### Screening crystals of space group Cm that contain sulfur for a chosen minimum direct gap

A minimum direct gap of 0.54 eV, within 0.06 eV, is sought among 13 crystals of space group Cm that contain sulfur, calculating the candidates one by one with rev-vdW-DF2 in VASP. Earlier calculations give the volume per atom of each candidate, as listed in the table below.

| candidate | volume per atom (Å³) |
|---|---|
| In3Se2S | 28.751 |
| W4TeSe4S3 | 20.316 |
| W3Se2S4 | 18.863 |
| BiSbTe2S | 30.555 |
| GeSn2Se3S3 | 23.514 |
| Ga8Te2Se3S3 | 25.291 |
| BiSb3Te3S3 | 29.070 |
| WMoS4 | 17.889 |
| Al6Se5S | 24.555 |
| Al8Te2Se3S3 | 25.456 |
| Sb4Te4SeS | 30.107 |
| In8Te2Se3S3 | 30.302 |
| Tl3AsSeS2 | 27.670 |

Since earlier results for crystals of space group Cm that contain sulfur mostly pair a larger volume per atom with a smaller minimum direct gap, the search is steered accordingly.

1. Starting with Ga8Te2Se3S3, the result is 0.69 eV.
2. Since the result is too high, Al8Te2Se3S3 is taken next, with its larger volume per atom of 25.456 Å³. It gives 1.21 eV.
3. The rule of thumb fails for Al8Te2Se3S3, whose result moved away from the target, so more than the volume per atom is at work. The search goes on. Since the result lies above the target, the next candidate should have a larger volume per atom. The choice is BiSbTe2S (30.555 Å³), giving 0.53 eV.

This crystal matches the target, and the search ends here.